### Search for a wanted density of states at the Fermi level among crystals that contain tungsten

We look for a crystal with a density of states at the Fermi level of 0.48 states/eV per atom, within 0.02 states/eV per atom, among 13 crystals that contain tungsten. Candidates are calculated one at a time with PBEsol, using CP2K 2026.2. The table below lists the volume per atom of every candidate, taken from earlier calculations.

```
candidate           volume per atom (Å³)
WSiC2 (P3m1)                       11.57
VWSi3Ge (P4mm)                     13.50
CuW (Cmme)                         13.88
WC (WC type)                       10.28
WMoSi3Ge (P4mm)                    13.89
AgW (Cmme)                         16.27
RuWSi3Ge (P4mm)                    13.74
AlW (Cmme)                         15.61
IrW (P4/nmm)                       14.89
TaWSi3Ge (P4mm)                    14.40
Ti3W3SiGe2 (P-62m)                 15.33
PtW (P4/nmm)                       15.30
TaWCN (Cm)                         10.45
```

The selection is guided by a trend seen in earlier results for crystals that contain tungsten: a larger volume per atom mostly comes with a higher density of states at the Fermi level. The first candidate is WMoSi3Ge, and its density of states at the Fermi level comes out at 0.11 states/eV per atom. This is too low, so the next candidate has a larger volume per atom: AgW, whose volume per atom is 16.27 Å³. It gives 0.46 states/eV per atom. This is the crystal the search was looking for.